### Matching a chosen formation energy within crystals of space group P-1

The search covers 13 crystals of space group P-1, looking for a formation energy of −0.4755 eV/atom give or take 0.0900 eV/atom. Each candidate is calculated in turn, with MACE-MPA-0 in MACE.

The volume per atom of every candidate is already known from earlier calculations. The values are these.

| candidate | volume per atom (Å³) |
|---|---|
| ZrHf2TiO8 | 12.35 |
| LaYH2O4 | 12.49 |
| LiZnP2HO7 | 10.76 |
| TiSi2GeO8 | 9.03 |
| Rb4SiO4 | 20.90 |
| Ba2LaRuO6 | 16.12 |
| ZrGe2SnO8 | 10.40 |
| NaZnP2HO7 | 11.36 |
| Cs2Na2SiO4 | 19.36 |
| NiPd2PtSi4 | 14.23 |
| Y4Al2Si4SnPb | 21.67 |
| HfSi2SnO8 | 10.11 |
| NbAsO4 | 14.40 |

Earlier results suggest a rule for crystals of space group P-1. Those with a larger volume per atom mostly show a higher formation energy, and the next candidate is picked accordingly. The search starts with Cs2Na2SiO4, whose formation energy comes out at −2.1149 eV/atom. That is too low, so next comes a crystal with a larger volume per atom: Y4Al2Si4SnPb, at 21.67 Å³. It gives −0.4956 eV/atom. The crystal matches the target of −0.4755 eV/atom, so no further crystals need checking.